Which of these 13 films with (11-20) faces has a surface energy of 0.632 J/m², to within 0.080 J/m²? We work through them one at a time with PET-OMAD-S+D3(BJ) in UPET. Earlier calculations give the mean nearest-neighbour distance for each candidate, as listed below.

| candidate | crystal structure | film | mean nearest-neighbour distance (Å) |
|---|---|---|---|
| Cd2TeSe(11-20) | P3m1 | 4.4 Å | 2.6116 |
| Ga5As4P(11-20) | R3m | 7.9 Å | 2.3937 |
| Al2AsP(11-20) | R3m | 6.0 Å | 2.3580 |
| YAgSe2(11-20) | P3m1 | 6.2 Å | 2.5935 |
| GaBPN(11-20) | R3m | 8.0 Å | 1.7087 |
| Mg3ZnO4(11-20) | R-3m | 6.0 Å | 2.0017 |
| Ga2BSbAs2(11-20) | P3m1 | 5.8 Å | 2.2579 |
| Ga2InAs2P(11-20) | P3m1 | 4.0 Å | 2.3900 |
| Bi4Te3(11-20) | R-3m | 6.7 Å | 3.0276 |
| YScInN3(11-20) | P3m1 | 5.0 Å | 2.1592 |
| GaAlP2(11-20) | P3m1 | 7.6 Å | 2.3159 |
| Cd5SeS4(11-20) | R3m | 8.3 Å | 2.4715 |
| Al2SbP(11-20) | R3m | 18.5 Å | 2.4157 |

Among films with (11-20) faces, a larger mean nearest-neighbour distance mostly goes with a lower surface energy, according to earlier results. This tells us where to look first. We begin with Ga2BSbAs2(11-20) and obtain 1.019 J/m². To bring the value down we choose a larger mean nearest-neighbour distance: Al2SbP(11-20) has 2.4157 Å and gives 0.852 J/m². Fitting a straight line to the last two results gives an estimated mean nearest-neighbour distance of 2.6236 Å. Cd2TeSe(11-20), at 2.6116 Å, is the best match left. It yields 0.429 J/m². Drawing a straight line through the last two points, we expect the target near a mean nearest-neighbour distance of 2.5176 Å. So we take Cd5SeS4(11-20) (2.4715 Å) and get 0.616 J/m². That is close enough to 0.632 J/m², and this crystal is the one we were after.